Calculations with PBE in VASP are used to identify which of 15 crystals of space group Cm has a density of 5.91 g/cm³, to within 0.10 g/cm³. They are done one candidate at a time. The candidates and their known mean atomic mass are as follows.

| candidate | mean atomic mass (u) |
|---|---|
| AlGaIn3P5 | 59.6 |
| Sc2AlGaO6 | 28.3 |
| Zn4Ge3SnO12 | 39.5 |
| LuAl3O6 | 35.2 |
| SiGe4Sn3 | 84.3 |
| YAl2N3 | 30.8 |
| YGaIn2N4 | 55.5 |
| Si2GeC5 | 23.6 |
| CuAu2TeS3I | 101.0 |
| GaB4P5 | 26.8 |
| Al2GaIn5As2P6 | 64.6 |
| Al3Ga3Bi2SbAs3 | 87.9 |
| Mg4ZnCdO6 | 30.9 |
| Bi4Sb4Te3Se3 | 138.8 |
| Si3C2 | 21.7 |

In earlier results for crystals of space group Cm, the mean atomic mass and the density mostly rise together: a higher mean atomic mass goes with a higher density. This is used to select the next candidate.

1. The first candidate is YAl2N3, and its density comes out as 3.98 g/cm³.
2. Since the value lies below the target, Al3Ga3Bi2SbAs3 follows, with its higher mean atomic mass of 87.9 u. It yields 5.27 g/cm³.
3. The result falls short of the target. The next candidate therefore has a higher mean atomic mass: CuAu2TeS3I (101.0 u), which gives 5.82 g/cm³.

The result falls within the tolerance, and the search among the crystals stops here after three runs.